The aim was to find the biaxial strain in the (001) plane for which the strain normal to the plane of W2MoSi6 (C222) equals 0.7 % within 0.1 %. All runs used PBEsol in GPAW. Calculations are available only at the following settings: -2, -1, +1 and +2 %.

The first setting, -2 %, gives a value of 1.3 %.

Because a crystal that is stretched in a plane usually gets thinner across it, a value that is too high indicates on which side the target lies. The next run was therefore made at -1 % and yielded 0.7 %.

The tolerance is thus satisfied, and the search terminates after two runs.